Target: a density of 11.236 g/cm³ for TaNbC2 (Cm), within 0.006 g/cm³, reached by adjusting the strain along [001] under uniaxial stress. Method: PBEsol, in the unnamed plane-wave code. We can perform runs at -1, -0.5, 0, +0.5 and +1 %, but at no other settings.

Starting at 0 %, the result is 11.264 g/cm³.

So far the result is too high. It is known that stretching a crystal usually lowers its density. The search therefore continues with +0.5 %, and the calculation returns 11.236 g/cm³. The deviation from the target is now within the tolerance. The search therefore ends after two runs.